A screen of films that contain silicon for a desired work function

Which of 11 films that contain silicon reaches a work function of 5.1 eV, within 0.1 eV? To answer this, the work function is calculated with PBE in GPAW 26.7.0, one candidate after another. The table below gives the mean nearest-neighbour distance of the candidates, taken from earlier calculations.

| candidate | crystal structure | film | mean nearest-neighbour distance (Å) |
|---|---|---|---|
| PdPtSi2(010) | P2_1/m | 7.2 Å | 2.40 |
| BaSi2(11-20) | CdI2 type | 12.2 Å | 2.74 |
| W2MoSi4Ge2(001) | C2 | 13.4 Å | 2.52 |
| Co2CuPdSi4(010) | – | 12 Å, Pd at the surface | 2.31 |
| WSiGe(001) | C2/m | 18.3 Å | 2.62 |
| Zr3Si2(100) | – | 11 Å, Si at the surface | 2.64 |
| Si2GeC(11-20) | P3m1 | 5.3 Å | 2.00 |
| SrCaSi4(11-20) | – | 8 Å, Sr at the surface | 2.65 |
| BaSi(001) | Cmcm | 6.2 Å | 2.88 |
| NiPdSiGe(110) | Pmm2 | 4.7 Å | 2.37 |
| WMoSi2Ge2(010) | Cmmm | 16.2 Å | 2.60 |

The choice of candidates is guided by earlier results for films that contain silicon, in which the work function is mostly smaller where the mean nearest-neighbour distance is larger.

For the first candidate, Zr3Si2(100), the result is 3.5 eV. With the value too low, the next choice is Co2CuPdSi4(010), which has a smaller mean nearest-neighbour distance of 2.31 Å and gives 4.2 eV. This falls short of the target, and the search therefore turns to a crystal with a smaller mean nearest-neighbour distance, namely Si2GeC(11-20) (2.00 Å). Its result is 5.1 eV. The search therefore ends with this crystal, which matches the target of 5.1 eV after three runs.